**Screening crystals that contain tin for a target minimum direct gap**

Which of 8 crystals that contain tin has a minimum direct gap of 0.895 eV, within 0.030 eV? The minimum direct gap is calculated for one candidate at a time with LDA in Elk. Before these calculations, the structures were relaxed with a different method, PBEsol.

Below, each candidate is listed with its mean atomic mass, which is known beforehand.

```
candidate    structure  mean atomic mass (u)
SnC             P6_3mc                  65.4
CsSnAs          P6_3mc                 108.8
KSnAs           P6_3mc                  77.6
RbSnAs          P6_3mc                  93.0
SiSn       zinc blende                  73.4
HfGeSn2O8         Pmmm                  51.4
SnC           wurtzite                  65.4
SiSnC2           P-4m2                  42.7
```

Among crystals that contain tin, a higher mean atomic mass has mostly gone with a smaller minimum direct gap in earlier results, and the search uses this as a guide.

Starting with KSnAs, the minimum direct gap comes out at 0.446 eV.

That is too low, so a crystal with a lower mean atomic mass comes next: SnC (P6_3mc), whose mean atomic mass is 65.4 u. It gives 0.910 eV.

At 0.910 eV, SnC (P6_3mc) meets the target, and the search is complete after two runs.